We search for the biaxial strain in its plane that brings the ionisation energy of CrGeTe3 (single layer) to 5.25 eV, within 0.02 eV, using LDA calculations in SIESTA. The underlying structures come from a prior relaxation with PBEsol. Runs can be made at -1.2, 0, +1.2 and +2.4 % and at no other settings.

We start at 0 % and obtain 5.10 eV. Since the value is too low and one point gives no direction, -1.2 % is tried next, giving 4.94 eV. A linear estimate from the last two runs gives about +1.1 %. The closest setting available is +1.2 %, which yields 5.25 eV. This is within tolerance of the target, 5.25 eV, and the search ends after three runs.